We want the transverse strain of SrZrO3 (Pnma) to be 0.374 %, within 0.040 %. The question is which strain along [010] under uniaxial stress gives this. Calculations with PBEsol in Quantum ESPRESSO answer it. The runs can be done at -1.5, -0.75, +0.75 and +1.5 %. No other settings are possible.

First, a run at +1.5 %. This gives -0.374 %. We have a value that is too low. It is known that a crystal that is stretched in one direction usually shrinks across it. This points to +0.75 % as the next setting. That run gives -0.190 %. Fit a straight line to the last two points. The target falls at about -1.55 %. So the next run is at -1.5 %. It gives 0.366 %. This value is close enough to the target of 0.374 %. The search stops here.